Here the aim was a shear modulus of 5.8 GPa, within 1.0 GPa, among 14 crystals of two elements. Each candidate was calculated in turn at the r2SCAN+D3(BJ) level in GPAW 26.7.0.

Earlier calculations provide the volume per atom for every candidate, as given below.

```
candidate             volume per atom (Å³)
LiHg (CsCl type)                    17.577
Mg2Sn (antifluorite)                25.232
SnSe2 (CdI2 type)                   26.272
CdSe (P6_3/mmc)                     26.938
TiS2 (CdI2 type)                    18.971
SiS2 (P4_2/nmc)                     20.724
TaS2 (CdI2 type)                    19.288
ZnS (zinc blende)                   19.160
TiSe2 (CdI2 type)                   21.677
AuCl (P4_2/ncm)                     24.561
NaH (rock salt)                     13.365
AsI3 (R-3)                          38.282
ZnSe (rock salt)                    18.418
HgBr (I4/mmm)                       30.366
```

In earlier results for crystals of two elements, those with a larger volume per atom were mostly found to have a lower shear modulus, and the candidates were selected accordingly. With NaH as the first candidate, the shear modulus is 23.5 GPa. Being too high, the value calls for a larger volume per atom. For AuCl, with 24.561 Å³, the result is 6.2 GPa. This crystal is therefore the one sought, and the search ended after two runs.